Calculations with PBEsol in VASP were used to find at which strain along [001] under uniaxial stress the mean nearest-neighbour distance of Co6NiRu (Pm) came to 2.4084 Å, within 0.0020 Å. Only -2.25, -1.5, -0.75 and 0 % were available as settings for the runs.

The search began at 0 %, which gave 2.4432 Å. At this point the result was too high. It is known that stretching a crystal usually moves its atoms apart, so the search moved to −0.75 %. This gave 2.4342 Å. The straight line through the two latest points met the target at about −2.90 %. At −2.25 %, the nearest available setting, the result was 2.4082 Å. Since this lay within the tolerance, the search was complete.